A target band gap among crystals that contain lanthanum

The target is a band gap of 5.954 eV, within 0.200 eV, and the candidates are 9 crystals that contain lanthanum. Calculations with HSE06 in the unnamed plane-wave code are run for one of them at a time.

From earlier calculations we already know the volume per atom of every candidate. They are collected here.

```
candidate  structure  volume per atom (Å³)
La2Se3         P-3m1                  30.2
LaSi2       I4_1/amd                  21.7
La2AlInO6        R-3                  12.4
LaZnAl         P-6m2                  24.1
LaY3O6            Cm                  14.2
LaLuSe3         Pnma                  27.6
La3YO6            Cm                  15.6
LaZnSi      P6_3/mmc                  22.6
CaLa2MnO6        R-3                  13.0
```

In earlier results for crystals that contain lanthanum, the volume per atom and the band gap mostly move in opposite directions: a larger volume per atom tends to come with a smaller band gap. This informs which candidate we take.

The search begins with LaY3O6, whose band gap turns out to be 5.531 eV. The value falls short, so we go to CaLa2MnO6, whose volume per atom of 13.0 Å³ is smaller. We obtain 4.268 eV. The result for CaLa2MnO6 went against the rule of thumb, away from the target. This shows the volume per atom is not the whole story, and the search continues. We are below the target, so we move to a smaller volume per atom and take La2AlInO6 (12.4 Å³). The result is 5.935 eV. That matches the target of 5.954 eV, so this crystal is the one sought.